Target: a work function of 4.284 eV ± 0.002 eV for NbWSi2Ge2 (C2/m). Parameter varied: thickness of a film with (100) faces. Method: PBEsol, GPAW 26.7.0. The available settings are limited to 4.1, 8.1, 12.2 and 16.3 Å, and each run uses one of these.

An initial run at 16.3 Å returns 4.265 eV. Since the result at the extreme setting was already too low, the search continues on the one remaining side with 8.1 Å, which gives 4.288 eV.

Since the target falls between the values at 8.1 Å and 16.3 Å, 12.2 Å is chosen next and yields 4.283 eV. The result agrees with the target of 4.284 eV to within the tolerance, so the search is complete after three runs.

The following table lists the runs in full, in the order in which they were done.

```
thickness (Å)	work function (eV)
16.3	4.265
8.1	4.288
12.2	4.283
```